Task: find the biaxial strain in the (0001) plane at which Mg2GeO4 (P-3m1) has a density of 3.920 g/cm³ ± 0.006 g/cm³, using rigid-ion Morse in LAMMPS 22 Jul 2025. You can run the calculation at -1, -0.5, 0, +0.5 and +1 %, but at no other setting.

The first run, at 0 %, gives 3.854 g/cm³. The current result is too low. Because stretching a crystal usually lowers its density, the step goes to −1 %. It gives 3.916 g/cm³. The result is close enough to 3.920 g/cm³, and the search ends here.